**On finding a specified ionisation energy among films with (001) faces**

Among 14 films with (001) faces, we seek a crystal whose ionisation energy equals 6.9 eV to within 0.1 eV. Candidates are calculated one after the other with r2SCAN, using VASP 6.6.1. All calculations use structures relaxed beforehand with PBE.

The band gap of each candidate is known from earlier calculations and is listed in the following table.

```json
[
  {"candidate": "PtSiS(001)", "crystal structure": "P2_13", "film": "11.7 Å", "band gap (eV)": 0.729},
  {"candidate": "SnSe(001)", "crystal structure": "rock salt", "film": "9.1 Å", "band gap (eV)": 0.474},
  {"candidate": "Sr3Mn2O5(001)", "crystal structure": "–", "film": "13 Å, Mn at the surface", "band gap (eV)": 1.060},
  {"candidate": "KF(001)", "crystal structure": "–", "film": "14 Å, K at the surface", "band gap (eV)": 6.004},
  {"candidate": "LuN(001)", "crystal structure": "–", "film": "10 Å, Lu at the surface", "band gap (eV)": 0.727},
  {"candidate": "ScAlO3(001)", "crystal structure": "Pnma", "film": "9.9 Å", "band gap (eV)": 4.038},
  {"candidate": "TaNO(001)", "crystal structure": "P2_1/c", "film": "10.3 Å", "band gap (eV)": 2.172},
  {"candidate": "CoSe2(001)", "crystal structure": "Pa-3", "film": "5.8 Å", "band gap (eV)": 0.441},
  {"candidate": "RbBH4(001)", "crystal structure": "F-43m", "film": "10.4 Å", "band gap (eV)": 6.358},
  {"candidate": "GeO2(001)", "crystal structure": "P4_12_12", "film": "9.1 Å", "band gap (eV)": 2.567},
  {"candidate": "SnF2(001)", "crystal structure": "P4_12_12", "film": "10.6 Å", "band gap (eV)": 3.552},
  {"candidate": "ScN(001)", "crystal structure": "rock salt", "film": "13.6 Å", "band gap (eV)": 0.335},
  {"candidate": "K3Ag2F5(001)", "crystal structure": "–", "film": "14 Å, Ag at the surface", "band gap (eV)": 2.148},
  {"candidate": "MgO(001)", "crystal structure": "rock salt", "film": "8.5 Å", "band gap (eV)": 4.158}
]
```

Within films with (001) faces, those with a larger band gap have in earlier results mostly shown a higher ionisation energy. The next candidate is chosen with this in mind.

1. For ScAlO3(001), the first candidate, the calculation gives 6.6 eV.
2. This is too low, so a crystal with a larger band gap is taken next: MgO(001), with a band gap of 4.158 eV. It gives 5.5 eV.
3. The result for MgO(001) moved away from the target, contrary to the rule of thumb, so the band gap alone does not determine the outcome. The search continues. Being below the target, the result points to a crystal with a larger band gap. For RbBH4(001), with 6.358 eV, the calculation gives 6.9 eV.

This crystal is therefore the one sought, and the search ends.